### The share of La replaced by Y that gives LaAlO3 (cubic perovskite) a chosen density

The question here is at which share of La replaced by Y the density of LaAlO3 (cubic perovskite) reaches 5.803 g/cm³, within 0.060 g/cm³. It is answered with PBEsol calculations in Quantum ESPRESSO. Calculations for this entry are available only at 0, 25, 50, 75 and 100 %.

A first calculation at 50 % returns 6.054 g/cm³. This is too high, and since a single run does not show which way to go, a second one is made at 25 %, giving 6.332 g/cm³.

By a linear estimate from the last two runs, the target should lie near 73 %. Using the closest available setting, 75 %, gives 5.765 g/cm³. The value is close enough to the target of 5.803 g/cm³, which ends the search after three runs.